**Biaxial strain in the (001) plane as a control of the Poisson's ratio in CaSe (rock salt)**

We determine the biaxial strain in the (001) plane at which the Poisson's ratio of CaSe (rock salt) reaches 0.236, within 0.001, using PBEsol calculations in Quantum ESPRESSO 7.5. Calculations are available only at -1.2, 0, +1.2 and +2.4 %.

A first run at 0 % returns 0.227. The result lies below the target. To establish the direction, a second run at +2.4 % is needed, and it gives 0.209. Drawing a straight line through the last two results gives about -1.2 % for the target. At -1.2 %, the nearest setting available, the result is 0.235. The target of 0.236 is thus met within the tolerance, and the search stops here.